Using VASP and r2SCAN, we look for the biaxial strain in the (001) plane at which the calculated band gap of TiFe2Sn (Heusler) equals 0.210 eV, allowing a deviation of 0.007 eV. The calculations in this exercise can only be run at the following settings: -2.4, -1.6, -0.8 and 0 %.

At 0 %, where we start, the calculation gives 0.357 eV.

Since the first run already sat at an end of the range and came out too high, the search can only move the other way. -1.6 % gives 0.275 eV.

The linear estimate based on the last two runs is about -2.87 %. Since -2.4 % is the nearest setting we have, we run there and find 0.209 eV.

That is close enough to the target of 0.210 eV, and the search stops after three runs.